We searched for the thickness of a film with (10-10) faces at which the surface energy of Cu2Ag (P-3m1) equals 1.065 J/m² to within 0.007 J/m². All runs used EAM as implemented in LAMMPS 22 Jul 2025. Runs can be performed at 4.7, 7, 9.3 and 11.7 Å, and at no other setting.

The starting point was 9.3 Å, which gave 1.103 J/m². The value was too high, but one run cannot show the direction. We therefore ran a second calculation at 4.7 Å and obtained 1.205 J/m².

The last step went the wrong way, so the next run was at 11.7 Å, on the other side. It gave 1.069 J/m². The run at 11.7 Å gave 1.069 J/m², which meets the target of 1.065 J/m². The search took three runs.